Calculations with MACE-MPA-0 in MACE 0.3.16 search 15 strontium vacancies for a defect formation energy of 1.65 eV, within 0.30 eV. One candidate is calculated at a time. The following table shows the outward shift of the neighbours for each candidate, taken from earlier calculations.

```
candidate   crystal structure                                                                defect  mean outward shift of neighbours (Å)
Sr2AlSbO6               Fm-3m                                          Sr vacancy, cell of 39 atoms                                 0.105
Sr2SeS                 P4/nmm                   Sr vacancy (next to 1 S and 5 Se), cell of 31 atoms                                 0.062
SrAg2                    Imma                                          Sr vacancy, cell of 23 atoms                                -0.028
SrIrO3                   Cmcm                                          Sr vacancy, cell of 29 atoms                                 0.063
SrGa2                  P6/mmm                                          Sr vacancy, cell of 23 atoms                                 0.011
Sr                        bcc                                          Sr vacancy, cell of 31 atoms                                -0.131
SrMg2N2                  P4mm                                          Sr vacancy, cell of 29 atoms                                -0.069
SrNi2Ge              P6_3/mmc                                          Sr vacancy, cell of 31 atoms                                -0.005
Sr2SbCl                  P3m1                            Sr vacancy (6-fold site), cell of 35 atoms                                 0.476
SrHfCu2Sb4               P4mm                                          Sr vacancy, cell of 31 atoms                                -0.017
SrCl2                fluorite                                          Sr vacancy, cell of 23 atoms                                 0.159
SrCu5                  P6/mmm  Sr vacancy, +3% biaxial strain in the (0001) plane, cell of 35 atoms                                -0.028
SrGa2H2                 P-3m1                                          Sr vacancy, cell of 39 atoms                                 0.078
Sr2HfSnO6                I4/m                                          Sr vacancy, cell of 29 atoms                                 0.133
SrAu2                  P6/mmm                                          Sr vacancy, cell of 35 atoms                                 0.008
```

For strontium vacancies, earlier results link a larger outward shift of the neighbours with a higher defect formation energy in most cases. The choice of the next candidate followed this rule.

The first candidate is the Sr vacancy in SrHfCu2Sb4. Its defect formation energy is 2.69 eV.

This is too high. A crystal with a smaller outward shift of the neighbours is next. This is the Sr vacancy in SrMg2N2, with an outward shift of the neighbours of -0.069 Å. It gives 1.61 eV.

This is the crystal that was looked for. No further crystals were checked.